Finding the pressure that gives ZnO (P4_2/mnm) the wanted change in volume per atom

So here's the problem: for ZnO (P4_2/mnm), what pressure gives a change in volume per atom of −2.095 %, to within 0.200 %? We'll work it out with PBEsol calculations in VASP. We can only run the calculation at a fixed set of settings, namely 1.5, 3, 4.5 and 6 GPa.

Starting at 1.5 GPa, the result is −1.150 %. So the opening run was at the edge of the range, and it gave too high a value. There is no room to go further out, which means every remaining candidate is on one side. We take 4.5 GPa next and get −3.246 %. Using a straight line through the two latest runs, we'd expect the target at about 2.9 GPa. We run the nearest setting, 3 GPa, and get −2.203 %. Since this is within the tolerance of the target value, there is no need for another run.